Which of 9 crystals of space group Pm-3m that contain fluorine had a shear modulus of 29.0 GPa, within 0.9 GPa? We calculated one candidate after another with PBEsol in VASP. The formation energy of each candidate was known from earlier calculations:

```
candidate  formation energy (eV/atom)
Na4H3F                          −0.83
SrCd3F8                         −2.60
Ba3PbF8                         −3.53
Na4I3F                          −1.55
Ca3AsF3                         −2.57
Sr3PbF8                         −3.57
K4I3F                           −1.75
HgPb3F8                         −2.13
Rb3KF4                          −2.68
```

We relied on a trend seen earlier for crystals of space group Pm-3m that contain fluorine, where those with a higher formation energy mostly had a lower shear modulus.

The first candidate was HgPb3F8, with a shear modulus of 22.5 GPa.

To bring the value up, we picked SrCd3F8, with a lower formation energy of −2.60 eV/atom, and obtained 29.5 GPa.

With this result the crystal was identified, and the search was complete.